For WN (WC type), the share of N replaced by P is varied until the volume per atom reaches 14.387 Å³ within 0.200 Å³. Each run is a PET-MAD-S 1.6 calculation in UPET 0.3.1. The data set covers 0, 33.3, 66.7 and 100 % and no intermediate settings.

First, at 33.3 %: 11.953 Å³. One run cannot show the direction, and this one came out too low. The next run, at 100 %, gives 14.517 Å³. This is within the tolerance, so the search ends here.